The aim is to find the biaxial strain in the (0001) plane that gives W2Mo2SeS7 (P3m1) an effective hole mass of 0.81 mₑ, to within 0.01 mₑ. Runs with PBEsol in PySCF settle the question. The crystal structures were relaxed with PBE+D3(BJ) before these calculations. Runs are available only at the following settings: -2, -1, 0 and +1 %.

The first run, at 0 %, gives 0.83 mₑ. Since the result lies above the target and one run says nothing about the trend, a second run is made at +1 %. It yields 0.78 mₑ. Between 0 % and +1 % there is no available setting, and neither of them comes within the tolerance of the target. The target, 0.81 mₑ, still lies between their two results. The closer of the pair is 0 %, at 0.83 mₑ, and a straight-line estimate places the target at about +0.4 %.